Search over biaxial strain in the (001) plane for a given minimum direct gap of Al2O3 (C2/m)

At which biaxial strain in the (001) plane does the minimum direct gap of Al2O3 (C2/m) come to 4.693 eV, within 0.010 eV? Calculations with PBE in ABINIT are used to answer this. No runs can be made at settings other than 0, +0.5, +1 and +1.5 %.

The search begins at +1 %, which gives 4.597 eV. This is below the target, and one run does not show which direction raises it, so a second run is made at +0.5 %. It gives 4.689 eV. The value falls inside the tolerance, which ends the search.